The question here is at which strain along [001] under uniaxial stress the uniaxial stress of Si8Ge3C5 (Cm) reaches 5.33 GPa, to within 0.60 GPa. We answer it with r2SCAN calculations in VASP. The set of possible runs is fixed: -2.4, -1.2, +1.2 and +2.4 %.

At -1.2 %, the first value obtained is -3.01 GPa.

So far the result is too low, and we know that more stretching needs more tensile stress. That points to +2.4 % as the next setting. It gives 5.18 GPa. That is close enough to the target of 5.33 GPa, and the search stops after two runs.